Screening crystals that contain lanthanum for a set elastic constant C13

Candidate by candidate, MACE-MPA-0+D3(BJ) calculations in MACE 0.3.16 test 10 crystals that contain lanthanum for an elastic constant C13 within 3.00 GPa of 12.53 GPa.

The following table collects the formation energy of each candidate, as known from earlier calculations.

| candidate | formation energy (eV/atom) |
|---|---|
| LaLuO3 (P-3m1) | −3.70 |
| LaAlTe3 (P3m1) | −0.82 |
| La2GeI2 (R-3m) | −1.50 |
| LaYScAlO6 (R3) | −3.64 |
| LaIn2PO6 (P-3m1) | −1.81 |
| LaIO (P4/nmm) | −3.13 |
| LaSc2BiO6 (R3) | −3.17 |
| NaLaTe2 (R-3m) | −1.40 |
| LaAl2GaO6 (R3) | −2.97 |
| La2GeBr2 (R-3m) | −1.68 |

Earlier results for crystals that contain lanthanum show that those with a higher formation energy mostly have a lower elastic constant C13. This trend guides the choice of candidates.

First up is LaSc2BiO6, yielding 65.40 GPa. Since the value lies above the target, we choose LaIn2PO6 for its higher formation energy, −1.81 eV/atom. Its result is 85.84 GPa. Against expectation, LaIn2PO6 takes the result further from the target. The formation energy clearly does not settle everything, and the search goes on. To bring the value down, we try NaLaTe2, with a formation energy of −1.40 eV/atom, which is higher. It returns 16.84 GPa. To bring the value down, we try LaAlTe3, with a formation energy of −0.82 eV/atom, which is higher. It returns 11.98 GPa. With that, the search finds its crystal and ends.